A formation energy of -2.7070 eV/atom, within 0.0300 eV/atom, is the target for a search among 11 crystals that contain cadmium. The calculations use PET-MAD-S 1.6 in UPET, one candidate after another. The mean atomic mass of each candidate is already known:

```
candidate       structure  mean atomic mass (u)
Cd3Hg2Te4S             Cm                128.09
Cd2PbSe3            P-3m1                111.49
CdHg3Pb2Te4Se2         Cm                149.74
Mg3Zn6Cd3Se8S4         Cm                 65.10
GaCd2AgS4          Pmn2_1                 66.33
In2CdTe4               P1                121.78
LaY2Cd3             P-3m1                108.99
Cd5Se2S3              R3m                 81.62
Cd2AsBr              P3m1                 94.91
RbKCd2F6            Fm-3m                 46.34
CdAu            CsCl type                154.69
```

For crystals that contain cadmium, earlier results link a higher mean atomic mass to a higher formation energy in most cases. The choice of the next candidate follows this trend.

The first candidate is Cd3Hg2Te4S, with a formation energy of -0.4429 eV/atom.

The value is too high. With a lower mean atomic mass of 46.34 u, RbKCd2F6 is next and gives -2.7209 eV/atom.

This crystal meets the target of -2.7070 eV/atom within the tolerance and is the one that was looked for.